The question is which of 12 crystals that contain nitrogen reaches a shear modulus of 71 GPa, within 6 GPa. We answer it by calculating one candidate after the other with GFN1-xTB in tblite.

Below is the mean nearest-neighbour distance of each candidate, taken from earlier calculations.

```json
[
  {"candidate": "V4CN3 (Pmmm)", "mean nearest-neighbour distance (Å)": 2.028},
  {"candidate": "HfV5CN5 (P3m1)", "mean nearest-neighbour distance (Å)": 2.019},
  {"candidate": "Ti4MoN3 (P6_3/mmc)", "mean nearest-neighbour distance (Å)": 2.189},
  {"candidate": "ZrTi5N6 (C2/m)", "mean nearest-neighbour distance (Å)": 2.044},
  {"candidate": "BN (wurtzite)", "mean nearest-neighbour distance (Å)": 1.564},
  {"candidate": "AlGa4As4N (R3m)", "mean nearest-neighbour distance (Å)": 2.335},
  {"candidate": "Si2SnN4 (Imma)", "mean nearest-neighbour distance (Å)": 1.846},
  {"candidate": "Ti3CN2 (Cmcm)", "mean nearest-neighbour distance (Å)": 2.089},
  {"candidate": "Al5AsP3N (Cm)", "mean nearest-neighbour distance (Å)": 2.240},
  {"candidate": "Ga3InSbN3 (Pmm2)", "mean nearest-neighbour distance (Å)": 2.133},
  {"candidate": "B5P3N2 (Imm2)", "mean nearest-neighbour distance (Å)": 1.726},
  {"candidate": "B6As2PN3 (P31m)", "mean nearest-neighbour distance (Å)": 1.724}
]
```

To choose the next candidate, we use a trend seen in earlier results for crystals that contain nitrogen: where the mean nearest-neighbour distance is larger, the shear modulus is mostly lower.

We begin with Ti3CN2, for which the calculation gives 119 GPa.

Too high, then, and so the next candidate should have a larger mean nearest-neighbour distance. We take Ti4MoN3 (2.189 Å) and find 70 GPa.

The search is finished, since this crystal comes close enough to 71 GPa. It took two runs.